Finding the pressure that gives NbW5 (Cmmm) a target density

We run the unnamed code with PBEsol at several values of the pressure until the density of NbW5 (Cmmm) lies within 0.03 g/cm³ of 17.74 g/cm³. The setup permits runs at 0, 3, 6 and 12 GPa. No intermediate or further settings enter the calculation.

We begin with a run at 0 GPa. It gives 17.58 g/cm³. So far the value is too low. We know that pressure raises the density. The next run therefore uses 3 GPa and returns 17.75 g/cm³. We accept 3 GPa, which gives 17.75 g/cm³ and thus meets the target after two runs. An interpolation between the runs gives 17.74 g/cm³ at roughly 2.82 GPa.